**Finding a wanted formation energy among crystals that contain potassium**

Target: a formation energy of -3.221 eV/atom, within 0.100 eV/atom, among 12 crystals that contain potassium. Candidates are computed in turn with PBE in SIESTA.

From earlier calculations, the candidates have the following volumes per atom:

| candidate | structure | volume per atom (Å³) |
|---|---|---|
| KMnS2 | C2/c | 24.8 |
| K2Be2SbAs | P-6m2 | 25.5 |
| K4ZnAsP | R3m | 36.3 |
| RbK3H4 | Pm-3m | 24.5 |
| KYZr2O6 | P4/mmm | 14.0 |
| K2YTe2F | Cmmm | 32.0 |
| KNbSe3 | R3m | 28.2 |
| K2TiMoO6 | P4/mmm | 12.4 |
| K3LiCr2O8 | P-3m1 | 15.3 |
| K2BrClO6 | Cm | 17.3 |
| KLaTi2O6 | Pmm2 | 12.3 |
| K2TaNbO6 | Fm-3m | 13.0 |

The choice is guided by earlier results for crystals that contain potassium: a larger volume per atom has mostly come with a higher formation energy.

The first candidate, RbK3H4, gives -0.312 eV/atom. To come down, the next choice is KLaTi2O6, whose volume per atom of 12.3 Å³ is smaller. It gives -3.249 eV/atom. This is the crystal that was wanted, and the search ends.